The question is which biaxial strain in the (0001) plane gives CsGeCl3 (R3m) an in-plane stress of −0.25 GPa, with a tolerance of 0.03 GPa. SevenNet-l3i5 calculations in SevenNet settle it. Only the settings -1.5, -0.75, +0.75 and +1.5 % are available for calculation, and no values in between can be run.

A first run at +0.75 % yields 0.13 GPa.

It is known that more stretching needs more tensile stress. Because the current value is too high, the next run used −1.5 % and obtained −0.26 GPa.

This is within the tolerance. The search is complete after two runs.